Selecting from crystals that contain gallium by volume per atom

We searched 14 crystals that contain gallium for a volume per atom of 14.0 Å³ within 0.5 Å³, calculating one candidate at a time with LDA in GPAW. The known mean atomic mass of each candidate:

| candidate | mean atomic mass (u) |
|---|---|
| RbGaF4 (I-4m2) | 38.5 |
| AlGaSbAs (Pmm2) | 73.3 |
| Al2GaInN4 (P3m1) | 36.8 |
| Ga2Au (antifluorite) | 112.1 |
| Ga2CdS4 (I-4) | 54.3 |
| GaCuTeSe (I2_12_12_1) | 85.0 |
| Ga2O3 (R3m) | 37.5 |
| TiGaFe2 (Heusler) | 57.3 |
| MnGaNi2 (I4/mmm) | 60.5 |
| GaAlP2 (R3m) | 39.7 |
| GaInO3 (R3m) | 46.5 |
| GaInSeS (P3m1) | 73.9 |
| GaB2P3 (I-4m2) | 30.7 |
| Ga4SbAs3 (P-43m) | 78.2 |

Following earlier results for crystals that contain gallium, in which a higher mean atomic mass mostly came with a larger volume per atom, the choice is made accordingly. The search begins with GaAlP2, at 20.3 Å³. Since the value is too high, we pick GaB2P3 with its lower mean atomic mass (30.7 u) and obtain 13.9 Å³. GaB2P3 meets the target with 13.9 Å³, after two runs.